The aim is to find the pressure at which SnS (rock salt) attains a volume per atom of 23.2 Å³, to within 0.1 Å³. Calculations with revTPSS in VASP 6.6.1 provide the answer. We restrict the runs to 0, 1.5, 3 and 4.5 GPa, and no intermediate settings are computed.

We begin at 1.5 GPa and obtain 23.7 Å³. The current result is too high, and pressure lowers the volume per atom. The next run therefore uses 3 GPa and yields 23.2 Å³. With this result inside the tolerance, the search concludes.